**Reaching a target lattice parameter a in HfTa3C4 (Pm-3m) by adjusting the pressure**

Using PET-OMAD-S in UPET 0.3.1, we look for the pressure that brings the lattice parameter a of HfTa3C4 (Pm-3m) to 4.4634 Å, with a tolerance of 0.0020 Å. The available settings are limited to 0, 2.5, 5 and 7.5 GPa.

Starting at 0 GPa, the result is 4.4749 Å. Our current value is too high, and pressure usually shortens the lattice parameters. The search therefore moves to 5 GPa, which gives 4.4502 Å.

A linear estimate from the last two runs points to about 2.3 GPa. The nearest setting we can use is 2.5 GPa, and it gives 4.4623 Å. The result is close enough to the target, so we are done after three runs.